This section determines the biaxial strain in the (001) plane for which Sr2VO4 (I4/mmm) attains a strain normal to the plane of 0.90 %, to within 0.10 %, using PBEsol calculations in VASP. For this question, the available settings are -1.5, -0.75, +0.75 and +1.5 %. Runs at any setting in between cannot be made.

As a starting point, a run at +0.75 % yields -0.58 %.

So far the value is too low. Since a crystal that is stretched in a plane usually gets thinner across it, the next setting should lie on the side that corrects this, and -0.75 % was chosen. It gave 0.57 %.

A linear estimate from the last two points puts the target at roughly -1.18 %. The next run is therefore made at -1.5 %, the nearest available setting, and gives 1.12 %.

Since the target of 0.90 % falls between the results for -1.5 % and -0.75 %, and these are neighbouring settings, no setting in between is available to try. Neither result is within the tolerance, so the search stops here. The better of the two is -1.5 %, with 1.12 %, and interpolating linearly gives about -1.20 % as the point where the target would be met.